### Candidates for a given volume per atom among crystals with the zinc-blende structure

The question addressed is which of 11 crystals with the zinc-blende structure has a volume per atom of 27.1 Å³, within 0.7 Å³. The volume per atom is calculated one candidate at a time with PBE in VASP.

For all candidates, the mean atomic mass is known in advance. The values are given in the following table.

```
candidate  mean atomic mass (u)
CdP                        71.7
SiO                        22.0
BeTe                       68.3
SiPb                      117.6
PtSb                      158.4
SrO                        51.8
BaTl                      170.9
CaO                        28.0
MgO                        20.2
LiCl                       21.2
FeSi                       42.0
```

Earlier results for crystals with the zinc-blende structure show that those with a higher mean atomic mass mostly have a larger volume per atom. This trend is used to guide the choice of candidates.

A first calculation was made for FeSi, giving 17.3 Å³. Since the result was too low, CdP was chosen next for its higher mean atomic mass of 71.7 u. A value of 25.9 Å³ was obtained. The value is too low. The search moves to a higher mean atomic mass. For PtSb, with 158.4 u, the result is 27.0 Å³. The target of 27.1 Å³ is met by this crystal, so the search is ended here.